This section determines the shear strain between [001] and [110] at which NiSi2 (fluorite) has a Fermi velocity of 6.48 ×10⁵ m/s, to within 0.02 ×10⁵ m/s, using LDA calculations in FLEUR. I took the structures from an earlier relaxation with PBEsol. I could run the calculations only at the following settings: 0, +1.8, +3.6 and +5.4 %.

A first run at 0 % resulted in 6.78 ×10⁵ m/s. At the extreme setting used first, the result came out too high. This left settings on one side only, and the following run, at +1.8 %, gave 6.65 ×10⁵ m/s.

From a straight line through the previous two runs, I estimated about +4.2 %. The nearest setting available was +3.6 %, where the value came out as 6.48 ×10⁵ m/s. This falls within the tolerance, and the search was complete.